**Worked exercise: finding the share of C replaced by P that gives Zr3Ta4C7 (C2/m) a chosen lattice parameter a**

The task is to find the share of C replaced by P that brings the lattice parameter a of Zr3Ta4C7 (C2/m) to 14.07 Å, within 0.02 Å. Each run is a calculation with r2SCAN in VASP. The allowed settings are 0, 4.76, 7.14 and 14.29 %, and no others.

Start with a run at 7.14 %. This gives 14.22 Å. We are above the target. To find the direction, we make a second run at 4.76 %. It yields 14.17 Å. We draw a straight line through the last two results. It meets the target near 0.0 %. We run at 0 %, the closest setting, and get 14.06 Å. This is within the tolerance. The search ends here.